The task is to find the biaxial strain in the (001) plane that brings the density of MgZn2CdTe4 (Pm) to 5.001 g/cm³, within 0.007 g/cm³. Each run uses PBE in VASP 6.6.1. Only the settings -2.25, -1.5, -0.75 and 0 % are available for this search.

The initial setting is -0.75 %, and the result is 5.043 g/cm³.

The value so far is too high. Since stretching a crystal usually lowers its density, the search moves to 0 %, which gives 4.997 g/cm³. This lies within the tolerance, so the search stops here.